The aim is to establish, by PET-MAD-S 1.6 calculations in UPET 0.3.1, the biaxial strain in the (110) plane at which the density of Al2NiRu (P4/mmm) equals 6.948 g/cm³ to within 0.020 g/cm³. The settings that can be calculated are -2, -1, 0, +1 and +2 %. Values in between cannot be run.

At 0 % the result is 7.040 g/cm³.

With the current result too high, the search moves to +2 %, because stretching a crystal usually lowers its density. The new value is 6.837 g/cm³.

The last two runs, joined by a straight line, point to about +0.9 %. The run at +1 %, the nearest available, gives 6.937 g/cm³.

This is within tolerance of the target, so the search ends after three runs.